Which of 13 crystals that contain phosphorus has a minimum direct gap of 0.403 eV, within 0.050 eV? The minimum direct gap was calculated for one candidate at a time with PBE+D2 in Quantum ESPRESSO 7.5. Structural relaxation was carried out beforehand with PBEsol, and the resulting structures were used without further change. The mean atomic mass is available for all candidates and is tabulated here.

```
candidate,mean atomic mass (u)
Ga3AsP2 (Imm2),57.67
Al3AsP2 (Imm2),36.30
In3AsP2 (Imm2),80.22
RuP2 (Pnnm),54.34
Ga6PN5 (P31m),43.28
Ga4SbP3 (P-43m),61.70
AlP (wurtzite),28.98
AlGa2PN2 (I-4m2),37.57
AlGa2Sb2P (I-4m2),73.49
Al2SbP (R3m),51.67
AlInSbP (Pmm2),73.63
Ga4AsP3 (P-43m),55.84
AlGa2As2P (I-4m2),57.87
```

In earlier results for crystals that contain phosphorus, crystals with a higher mean atomic mass have mostly shown a smaller minimum direct gap. This observation is used to choose among the candidates.

The search begins with Ga6PN5, which gives 1.383 eV.

The next candidate is Ga4SbP3, selected for its higher mean atomic mass of 61.70 u, since the previous value was too high. Its result is 0.430 eV.

This is the crystal that was looked for, and the search concludes after two runs.